We sought the pressure at which the change in volume per atom of Ta3VO10 (Pm) reaches -5.4 %, within 0.4 %, using PBEsol calculations in Quantum ESPRESSO. Runs can be carried out only at 5, 10, 15 and 20 GPa, with no intermediate settings.

We began at 15 GPa, which yields -6.3 %. Being too low, this value called for a second run to establish the direction, and at 20 GPa we find -8.0 %. The direction proved wrong, so we continued at 10 GPa, on the opposite side, where the result is -4.4 %. The target of -5.4 % lies between the results for the neighbouring settings 10 GPa and 15 GPa, but neither result is within the tolerance. The closer of the two is 15 GPa, with -6.3 %, and a straight line between the two results reaches the target at about 12.6 GPa.